Among 8 crystals of space group R-3m, we look for a density of 11.9 g/cm³ within 0.4 g/cm³. Candidates are run one after another with PBEsol in VASP. For guidance, the known mean atomic mass of every candidate is listed here.

\begin{tabular}{lr}
\hline
candidate & mean atomic mass (u) \\
\hline
Hf3C2 & 112 \\
Ca & 40 \\
KMgF3 & 24 \\
Ti5Si & 45 \\
Mn & 55 \\
SrCa & 64 \\
PtSb & 158 \\
Ga2SbP3 & 59 \\
\hline
\end{tabular}

For crystals of space group R-3m, earlier results mostly pair a higher mean atomic mass with a higher density. Candidates are picked with this in mind. We start with SrCa, which gives 2.3 g/cm³. Below target, so we choose a higher mean atomic mass. PtSb (158 u) gives 12.9 g/cm³. The value lies above the target. Next is Hf3C2, whose mean atomic mass of 112 u is lower, and it gives 12.8 g/cm³. A mean atomic mass between 64 u and 112 u is what the results so far and the search rule ask for. None of the untried candidates has one, so the search closes without a hit. The nearest value was 12.8 g/cm³, for Hf3C2.